This search looks for a Young's modulus of 70.5 GPa, within 5.0 GPa, among 10 crystals that contain bismuth. Each candidate is calculated in turn, using SevenNet-l3i5 in SevenNet 0.13.0. Below is the formation energy for each candidate. These values come from earlier calculations.

| candidate | structure | formation energy (eV/atom) |
|---|---|---|
| Cr3NiBi4 | P-3m1 | 0.275 |
| CuBiO3 | R-3c | -0.749 |
| YScAlBiO6 | R3 | -2.694 |
| MgBiSbO6 | P4_2nm | -1.495 |
| In2Ni3Bi2 | C2/m | -0.074 |
| NaHf2BiO6 | Fm-3m | -2.525 |
| GaInBi2 | P4_2/nmc | 0.053 |
| Ni6BiSb5 | R32 | -0.241 |
| ZnBi2O6 | P4_2/mnm | -0.922 |
| Ba2ScBiO6 | P4/mmm | -2.369 |

The choice follows a trend seen in earlier results for crystals that contain bismuth. When the formation energy is higher, the Young's modulus is mostly lower. First we calculate GaInBi2. The Young's modulus is 9.1 GPa. Too low. We pick a candidate with a lower formation energy, ZnBi2O6 (-0.922 eV/atom). The result is 123.0 GPa. Linear estimate: a formation energy of about -0.473 eV/atom. Nearest remaining candidate: Ni6BiSb5 (-0.241 eV/atom). Result: 106.2 GPa. This is too high. So a crystal with a higher formation energy is next: In2Ni3Bi2, with -0.074 eV/atom. It gives 68.3 GPa. This is the crystal the search looked for.